### SrMgS2 (R-3m): finding the strain along [11-20] under uniaxial stress that gives the wanted minimum direct gap

The task: find the strain along [11-20] under uniaxial stress at which SrMgS2 (R-3m) has a minimum direct gap of 4.110 eV, within 0.007 eV. We use HSE06@PBE in GPAW for each run. The crystal structures were relaxed beforehand with a different method, PBE. Pick from -1, 0, +1 and +2 %. Those are the only settings we can run.

Our first setting is 0 %. It gives 4.075 eV.
We are below the target, but one run gives no direction. The second run, at +1 %, gives 4.031 eV.
A straight line through the last two points meets the target at roughly -0.8 %. So we try -1 % next. The result is 4.111 eV.
The search ends here, after three runs, since this result meets the target within the tolerance.